**Screening crystals that contain iron for a specified mean nearest-neighbour distance**

Which of 14 crystals that contain iron has a mean nearest-neighbour distance of 1.96 Å, to within 0.01 Å? To answer this, the mean nearest-neighbour distance is calculated with PBEsol in VASP 6.6.1 for one candidate at a time. The table below gives the mean atomic mass of every candidate, which is known in advance.

```
candidate   structure  mean atomic mass (u)
Li4Fe3NiO8       R-3m                    24
FeNi3Pd3Pt      P-4m2                    93
Fe3CoPt          P4mm                    84
Fe4Ni2PdPt       Pmm2                    80
FeCo3Ni3Pt      P-4m2                    75
Fe2Co3Pd3        R-3m                    76
LiFePt2        P4/mmm                   113
Fe2Ni2Ru         I4mm                    66
FeAs        rock salt                    65
FeNi2Re          Pmmm                    90
FeSn        CsCl type                    87
MnFe2Ni3         C2/m                    57
HfInFeCo        F-43m                   102
MnFe2            Fmmm                    56
```

Previous results for crystals that contain iron indicate that the mean nearest-neighbour distance is mostly larger where the mean atomic mass is higher. This relation informs the selection.

The first calculation, for FeAs, gives a mean nearest-neighbour distance of 2.44 Å.

This result is too high, so a crystal with a lower mean atomic mass is taken next: Li4Fe3NiO8, with a mean atomic mass of 24 u. It gives 1.96 Å.

With this value, the crystal meets the target of 1.96 Å and the search is complete after two runs.